The task is to set the thickness of a film with (110) faces so that the mean nearest-neighbour distance of BN (zinc blende) is 1.4827 Å, give or take 0.0020 Å. We use PBEsol calculations in Quantum ESPRESSO 7.5. The runs are limited to 5.1, 6.4, 7.6 and 8.9 Å.

We begin with a run at 7.6 Å. It gives 1.5101 Å. The value is too high. With only one run, we do not know which direction helps. We try 6.4 Å next and get 1.5062 Å. The direction was right, but the step was too small. A run at 5.1 Å, further along, gives 1.4821 Å. This is within the tolerance of the target, so the search ends.